# Reaching a chosen volume per atom in CuBr (zinc blende) by adjusting the pressure

We determine the pressure at which the volume per atom of CuBr (zinc blende) reaches 21.21 Å³ within 0.03 Å³, using PBEsol calculations in VASP 6.6.1. We considered exclusively the values 0, 0.5, 1, 1.5 and 2 GPa.

We start at 2 GPa and obtain 21.11 Å³. At this stage the result is too low. It is known that pressure lowers the volume per atom. The search therefore moves to 1 GPa, which yields 21.45 Å³. A straight line through the last two runs reaches the target near 1.71 GPa. The nearest available setting, 1.5 GPa, gives 21.27 Å³. Although the target of 21.21 Å³ falls between the results for 1.5 GPa and 2 GPa, neither neighbouring setting is within the tolerance. The nearest result, 21.27 Å³, comes from 1.5 GPa. Interpolating linearly gives an estimate of about 1.69 GPa.